**Which biaxial strain in the (110) plane gives ScNbSi2O8 (I-4m2) the effective electron mass we want?**

Here the task is to tune the biaxial strain in the (110) plane until the effective electron mass of ScNbSi2O8 (I-4m2) is 2.08 mₑ, within 0.02 mₑ. The runs are done with LAK in VASP. The settings you can choose from are -3.6, -2.4, -1.2 and 0 %, and nothing in between can be run.

At 0 %, the first calculation gives 2.29 mₑ. Our first run sat at the end of the range of settings, and its value came out too high. Only settings on one side remain, so we try -1.2 % next, which gives 2.09 mₑ. That meets the target of 2.08 mₑ within the tolerance, and the search ends.